**Finding the biaxial strain in the (10-10) plane that gives ThHg2 (P6_3/mmc) a target density of states near the Fermi level**

The task is to find the biaxial strain in the (10-10) plane that gives ThHg2 (P6_3/mmc) a density of states near the Fermi level of 0.609 states/eV per atom, to within 0.009 states/eV per atom. The runs use PBEsol in the unnamed plane-wave code. Calculations are available only at the following settings: -3.6, -2.4, -1.2 and 0 %.

The first run, at 0 %, gives 0.524 states/eV per atom. Starting at an extreme setting gave a value below the target. The remaining candidates therefore all lie on one side, and −1.2 % is tried next. The result is 0.607 states/eV per atom. Here the result meets the tolerance, and the search ends.